The aim is to identify, among 9 germanium-doped crystals, a crystal whose maximum gap near the Fermi level is 2.64 eV within 0.03 eV. Calculations with LDA in CP2K 2026.2 are performed on one candidate at a time.

The table below lists the distance to the site's neighbours of every candidate, taken from earlier calculations.

```
candidate,crystal structure,defect,mean distance to neighbours (Å)
Al2SbAs,P-4m2,"Ge-doped, cell of 32 atoms",2.450
Sn2SeS3,P3m1,"Ge-doped, cell of 24 atoms",2.504
Al2GaBP4,Pmm2,"Ge-doped, cell of 32 atoms",2.407
InAlSb2,R3m,"Ge-doped, −1% biaxial strain in the (0001) plane, cell of 28 atoms",2.675
ScAlGa2N4,P-42m,"Ge-doped, cell of 32 atoms",1.870
SiPbC2,P3m1,"Ge-doped, cell of 48 atoms",2.043
Ga3AlAs4,Pmm2,"Ge-doped, cell of 32 atoms",2.485
ZnSiP2,I-42d,"Ge-doped, cell of 32 atoms",2.299
Ga7As2P5,R3m,"Ge-doped, cell of 42 atoms",2.382
```

For germanium-doped crystals, the maximum gap near the Fermi level has been found in most cases to decrease as the distance to the site's neighbours increases, which informs the selection of the next candidate. The first calculation concerns Ge-doped SiPbC2 and yields a maximum gap near the Fermi level of 0.36 eV. This result is too low, so a crystal with a smaller distance to the site's neighbours is taken next: Ge-doped ScAlGa2N4, whose distance to the site's neighbours is 1.870 Å. It gives 2.62 eV. With this value the search is complete, as this crystal meets the requirement.